**Finding a crystal with the wanted surface energy among films that contain tungsten**

Which of 11 films that contain tungsten has a surface energy of 0.97 J/m², within 0.10 J/m²? We calculate the surface energy one candidate at a time with r2SCAN in the unnamed code.

Earlier calculations give the mean nearest-neighbour distance for every candidate, as the following table shows.

```
candidate        crystal structure    film  mean nearest-neighbour distance (Å)
Nb2WCN2(010)                  Amm2   8.8 Å                                 2.14
CuWO4(001)                    P2/c   5.0 Å                                 1.79
WMo2C3(11-20)                P-6m2   4.3 Å                                 2.07
WMoSi2C4(11-20)               P3m1   4.6 Å                                 1.87
TaW(010)                      P2/m  11.3 Å                                 2.72
WO3(100)                    P4/ncc  10.5 Å                                 1.78
NbWMo2(010)                   Cmm2   4.5 Å                                 2.56
NbWO4(010)                    Cmmm   7.0 Å                                 1.95
WMo8(101)                   I4/mmm   8.9 Å                                 2.61
RuWO4(001)                 P-42_1m  17.0 Å                                 1.89
W2MoSi6(100)                  C2/m  11.7 Å                                 2.54
```

Earlier results for films that contain tungsten suggest a rule of thumb. If the mean nearest-neighbour distance is larger, the surface energy is mostly higher as well, and this steers the search. We start with WMoSi2C4(11-20), which gives 2.13 J/m². The result is too high. Next comes WO3(100), whose mean nearest-neighbour distance is smaller at 1.78 Å, and it yields 0.91 J/m². The search therefore ends with this crystal as the one we are looking for.